Below, the biaxial strain in the (110) plane is varied for AlN (zinc blende) until its mean nearest-neighbour distance lies within 0.0020 Å of 1.9024 Å. The calculations were done in CP2K with PBE+D3. Keep in mind that runs exist for -1.6, -0.8, 0, +0.8 and +1.6 % only.

The first run, at 0 %, gives 1.8945 Å.

Given that the value is too low and that stretching a crystal usually moves its atoms apart, the appropriate next setting is +0.8 %. It yields 1.8989 Å.

A straight line through the last two runs reaches the target at about +1.44 %. The nearest setting available is +1.6 %, which gives 1.9034 Å.

With this result the target of 1.9024 Å is met, and the search ends.